The question here is at which pressure the band gap of Sr2ZrHfO6 (P4/mmm) reaches 3.445 eV, to within 0.005 eV. We answer it with PBEsol calculations in VASP 6.6.1. We can run calculations at 0, 2.5, 5 and 10 GPa and at no other settings.

Starting at 0 GPa, the result is 3.416 eV.

The first run used the setting at one end of the range, and its value came out too low. That leaves only the settings on one side, so 2.5 GPa is tried next. It gives 3.445 eV.

The result lies within the tolerance, which ends the search after two runs.